Which biaxial strain in the (001) plane brings the density of CdGeH2O4 (Pm) to 5.833 g/cm³ within 0.007 g/cm³? PBEsol runs in VASP decide it. Runs are possible only at -1, -0.5, 0, +0.5 and +1 %.

Beginning at -1 %: 5.909 g/cm³. The value is too high. Since stretching a crystal usually lowers its density, the next setting is 0 %, which gives 5.837 g/cm³. That meets the target of 5.833 g/cm³ within tolerance after two runs. Search complete.